Problem: find the strain along [11-20] under uniaxial stress for which the calculated mean nearest-neighbour distance of TaNbW2Se8 (P-6m2) lies within 0.0004 Å of 2.5589 Å. Method: r2SCAN+D3(BJ), in VASP. Only the following settings are available for runs: -1.5, -1, -0.5 and 0 %.

The first run, at 0 %, gives 2.5614 Å.

The value so far is too high. Since stretching a crystal usually moves its atoms apart, the next setting should be −1 %. The run at −1 % gives 2.5561 Å.

Drawing a straight line through the last two results, we expect the target near −0.47 %. We run at −0.5 %, the closest setting available, and obtain 2.5587 Å.

The value falls within the tolerance, so no further runs are needed. In all, the search took three runs.

Here is the full list of runs from this exercise, kept in the order of calculation.

```
strain (%),mean nearest-neighbour distance (Å)
0,2.5614
-1,2.5561
-0.5,2.5587
```